**Searching crystals that contain tin for a target effective electron mass**

We have 14 crystals that contain tin and want one whose effective electron mass is 0.695 mₑ, give or take 0.010 mₑ. We calculate the effective electron mass for one candidate after another with PBEsol in GPAW 26.7.0. From earlier calculations we already have the band gap of each candidate, and we put them in a table.

```
candidate             band gap (eV)
HfTiSn2O8 (I-42m)               2.4
Na2ZnSnO4 (C222_1)              1.7
SiGe3Sn2N8 (C2/m)               0.9
K2SnF6 (P-3)                    5.4
MgZnGeSnO6 (R3)                 2.3
Sr3CaHf2Sn2O12 (P-4)            4.1
BaSrHfSnO6 (I-4)                4.0
K4SnS4 (P-43m)                  1.9
ZrHfSn2O8 (P-1)                 2.6
GeSnO4 (Pnc2)                   1.3
SiSnSe4 (C2)                    0.9
Sr2CaGa3Sn3H3 (R3)              0.4
La2Sn2O7 (Fd-3m)                2.8
ZnSnAsP (Cc)                    0.3
```

Among crystals that contain tin, a larger band gap mostly goes with a larger effective electron mass, judging by earlier results. That guides our choice here.

The first candidate is ZnSnAsP, which gives 0.032 mₑ.

That is too low, so we pick a crystal with a larger band gap: K2SnF6, at 5.4 eV, which gives 0.690 mₑ.

So this is the crystal we are looking for, and we stop after two runs.